The aim is to find, among 11 crystals of space group Cm, one whose band gap equals 1.416 eV within 0.100 eV. Candidates are calculated one at a time with PBEsol, using the unnamed plane-wave code. Values of volume per atom for all candidates, known from earlier calculations, are collected in the table below.

```json
[
  {"candidate": "AlSb", "volume per atom (Å³)": 24.35},
  {"candidate": "Ga2SbAs", "volume per atom (Å³)": 25.51},
  {"candidate": "NiPd2Sn4", "volume per atom (Å³)": 19.34},
  {"candidate": "Pb4TeSO10", "volume per atom (Å³)": 16.60},
  {"candidate": "ZrTiN2", "volume per atom (Å³)": 10.59},
  {"candidate": "Sr2Mg3CdBi2Sb2", "volume per atom (Å³)": 30.42},
  {"candidate": "SiGe3C4", "volume per atom (Å³)": 11.48},
  {"candidate": "MgAlGaO4", "volume per atom (Å³)": 9.86},
  {"candidate": "In6Bi2Sb3P", "volume per atom (Å³)": 33.97},
  {"candidate": "K2TaNbO6", "volume per atom (Å³)": 12.74},
  {"candidate": "Mg2AlGa3O8", "volume per atom (Å³)": 10.09}
]
```

Earlier results for crystals of space group Cm show that those with a larger volume per atom mostly have a smaller band gap. This guides the choice of candidates.

In6Bi2Sb3P is calculated first and gives a band gap of 0.000 eV. Since the result falls short of the target, the next candidate has a smaller volume per atom. This is AlSb (24.35 Å³), which gives 0.000 eV. The value is too low. We therefore turn to K2TaNbO6, whose volume per atom is smaller at 12.74 Å³, and obtain 2.075 eV. The linear estimate from the last two results places the target near a volume per atom of 16.43 Å³. The closest remaining candidate is Pb4TeSO10, at 16.60 Å³, which yields 1.436 eV. This crystal is therefore the one sought, found after four runs.